Using HSE06 in VASP, the strain along [0001] under uniaxial stress was adjusted from run to run to bring the minimum direct gap of Sc3BiO6 (R3) to 4.261 eV, within 0.004 eV. Before these calculations, all geometries had been optimised using PBEsol. The available settings are limited to 0, +0.5, +1 and +1.5 %.

The search begins at 0 %, which yields 4.181 eV.

An undershoot at the very first run, which used the outermost setting, leaves a single direction open. Moving one step in that direction, to +0.5 %, gives 4.209 eV.

A straight line through the last two runs reaches the target at about +1.43 %. The nearest available setting is +1.5 %, which gives 4.261 eV.

That lies close enough to 4.261 eV, and the search stops after three runs.